The question is this. At what share of Te replaced by Se does the lattice parameter b of GeSnSb4Te8 (single layer) reach 7.55 Å, within 0.02 Å? We answer it with PBE calculations in CP2K. Bear in mind that the runs are limited to 0, 25, 50, 75 and 100 %.

To begin, we take 25 %. This yields 7.45 Å. The result lies below the target, and one run gives no direction. So we also run at 75 %, which gives 7.24 Å.

A linear estimate from the last two points puts the target near 1 %. We run at 0 %, the closest setting on offer, and get 7.55 Å. That lies within the tolerance. The search is complete after three runs.